The question addressed here is the share of Mg replaced by Cd needed for the volume per atom of KMgF3 (cubic perovskite) to reach 14.71 Å³ within 0.30 Å³. It is answered by r2SCAN calculations run in VASP. Calculations are available only at 0, 33.3, 66.7 and 100 %.

Beginning at 33.3 %, the calculation returns 13.84 Å³. A value below the target after one run leaves the direction open, so the next run is placed at 66.7 %. The result is 15.31 Å³. Between 33.3 % and 66.7 % no further setting is available, and neither of their results lies within the tolerance of the target value. The target, 14.71 Å³, would be reached at about 53 % on a straight line between them. The closest result is that of 66.7 %, 15.31 Å³.